The question here is at which strain along [111] under uniaxial stress the maximum zone-centre phonon frequency without LO shift of LiCl (rock salt) reaches 174.02 cm⁻¹, within 0.90 cm⁻¹. We answer it with PBE calculations in CP2K. The set of settings that can be run is fixed to -2, -1, 0, +1 and +2 %.

At 0 %, the first calculation comes out at 177.82 cm⁻¹. This is too high. To find out which way the value moves, we make a second run at +1 % and get 173.88 cm⁻¹. Since the value is within the tolerance, the workflow stops at this point.